## Choosing the biaxial strain in the (001) plane for a set Fermi velocity in MnAl (CsCl type)

This search looks for the biaxial strain in the (001) plane that gives MnAl (CsCl type) a Fermi velocity of 2.769 ×10⁵ m/s ± 0.009 ×10⁵ m/s. The runs are made with LDA (VWN) in FLEUR. The geometries come from an earlier relaxation with PBEsol. Results can be obtained at 0, +0.8, +1.6 and +2.4 % only.

The search starts at 0 %. The result is 2.648 ×10⁵ m/s. At the extreme setting of the first run, the value is too low. This leaves settings on one side only. The search moves to +1.6 %. It gives 2.772 ×10⁵ m/s. This lies within the tolerance. The search ends after two runs. Interpolation between the runs puts exactly 2.769 ×10⁵ m/s at about +1.561 %.